## Biaxial strain in the (0001) plane as a handle on the minimum direct gap of HfSiC2 (R3m)

The question is at which biaxial strain in the (0001) plane the minimum direct gap of HfSiC2 (R3m) reaches 1.18 eV, within 0.01 eV. I answered it with PBE calculations in GPAW. The crystal structures were relaxed beforehand with a different method, r2SCAN. Runs are limited to -2.4, -1.2, 0, +1.2 and +2.4 %, and no other settings are available.

The first run, at 0 %, gives 1.28 eV. That's too high, and from one run there's no telling which way to go, so the second run is at +1.2 %. It gives 1.33 eV. A straight-line fit to the last two runs points to about −2.4 %. The nearest setting is −2.4 %, with a result of 1.18 eV. Good enough, as it's inside the tolerance, and the search ends there.